Sought: the pressure that gives H2SeC6S2I2 (P-1) a mean nearest-neighbour distance of 1.5078 Å ± 0.0007 Å. Method: rVV10. Program: the unnamed code. Calculations are available only at 0, 2, 4, 6 and 8 GPa.

The first run, at 0 GPa, gives 1.5091 Å.

The result is too high. The next setting, 2 GPa, was taken on the side indicated by the fact that pressure usually brings the atoms closer together. It gave 1.5056 Å. No available setting reaches 1.5078 Å within the tolerance. The two results that enclose it come from the neighbouring settings 0 GPa and 2 GPa. 0 GPa is the closer one, with 1.5091 Å. Linear interpolation places the target at about 0.7 GPa.